For TiSnS4 (P3m1), the question is which biaxial strain in the (0001) plane brings the in-plane stress to 3.1 GPa, within 0.4 GPa. This is answered by calculations with MACE-MPA-0+D3(BJ) in MACE. Runs are limited to -2, -1, +1 and +2 %, and no intermediate settings are available.

We begin at +1 %, which gives 1.6 GPa. So far the value is too low. It is known that more stretching needs more tensile stress. The search therefore moves to +2 %, which gives 3.1 GPa. The deviation from the target is now within the tolerance. In all, two runs were made.